The question is which thickness of a film with (11-20) faces brings the mean nearest-neighbour distance of TaNbN2 (P-6m2) to 2.1288 Å, with a tolerance of 0.0030 Å. It is answered with PET-OMAD-S calculations in UPET 0.3.1. The available settings are limited to 4.4, 5.9, 7.4 and 8.9 Å.

Starting at 7.4 Å, the result is 2.1169 Å. Since the result is too low and the direction of change is unknown from one point, a run at 5.9 Å is added. It yields 2.0875 Å. Reversing direction, the next run is at 8.9 Å and yields 2.1270 Å. With this result the target of 2.1288 Å is met within the tolerance, after three runs in total.